### Searching crystals of space group P-6m2 that contain nitrogen for a target elastic constant C12

Among 9 crystals of space group P-6m2 that contain nitrogen, we look for an elastic constant C12 of 146 GPa within 5 GPa. Candidates are run one after another with MACE-MPA-0 in MACE 0.3.16. Earlier calculations give the formation energy of each candidate, listed below.

| candidate | formation energy (eV/atom) |
|---|---|
| Ti4CrAlN2 | −0.9905 |
| ScTaNO | −2.1065 |
| ScAlFe4N2 | −0.0339 |
| TaCrMo2N4 | −0.5413 |
| NbCrMo2N4 | −0.5499 |
| HfTi5N6 | −1.7198 |
| VCrMo2N4 | −0.5638 |
| V2SiS2N2 | −0.7746 |
| ZrHfW2N4 | −0.7678 |

Among crystals of space group P-6m2 that contain nitrogen, a higher formation energy has mostly gone with a higher elastic constant C12 in earlier results, and the search uses this as a guide. A first run on Ti4CrAlN2 yields 112 GPa. With the result too low, we turn to VCrMo2N4, which has a higher formation energy (−0.5638 eV/atom). Result: 271 GPa. The linear estimate from the last two results is a formation energy of about −0.8993 eV/atom. V2SiS2N2, with −0.7746 eV/atom, is nearest among those left and gives 133 GPa. A straight line through the last two results puts the target at a formation energy of about −0.7547 eV/atom. Of the candidates left, ZrHfW2N4 comes nearest with −0.7678 eV/atom, and it gives 143 GPa. That matches the target of 146 GPa, and the search among crystals stops here.